The goal is the biaxial strain in the (001) plane that brings the density of Li6Hf2O7 (C2/c) to 5.31 g/cm³, with a tolerance of 0.02 g/cm³. The runs use PET-OMat-S in UPET 0.3.1. For this question, the workflow performs runs at -3, -1.5, 0, +1.5 and +3 % and at no intermediate setting.

A first run at -1.5 % returns 5.57 g/cm³. The current result is too high, and stretching a crystal usually lowers its density. The next run therefore uses 0 % and yields 5.44 g/cm³.

From a linear estimate on the last two points, the target lies at about +1.5 %. The run at the nearest setting, +1.5 %, gives 5.32 g/cm³. With the result inside the tolerance around the target of 5.31 g/cm³, the search finishes after three runs.